The task in this entry is to find the strain along [1-100] under uniaxial stress at which the minimum direct gap of WMoTeSe3 (P3m1) comes to 0.695 eV, with a tolerance of 0.010 eV. I use rev-vdW-DF2 in VASP. For this question I am restricted to runs at -4.5, -3, -1.5 and 0 %.

The run at -4.5 % comes first and gives 0.828 eV. The first run used a setting at one end of the available range, and its result was too high. Only the settings on one side of it are left, so I run -3 % next. It gives 0.788 eV.

The linear estimate through the last two points is +0.5 %. Taking the nearest available setting, 0 %, I obtain 0.661 eV. On a straight line through the last two runs the target lies at about -0.8 %, so I go to -1.5 %, the nearest setting on offer. It gives 0.730 eV. Since the settings -1.5 % and 0 % are adjacent and bracket 0.695 eV without either coming within the tolerance, no setting satisfies the target. I take 0 %, with 0.661 eV, as the closest result. Linear interpolation between the two suggests about -0.7 %.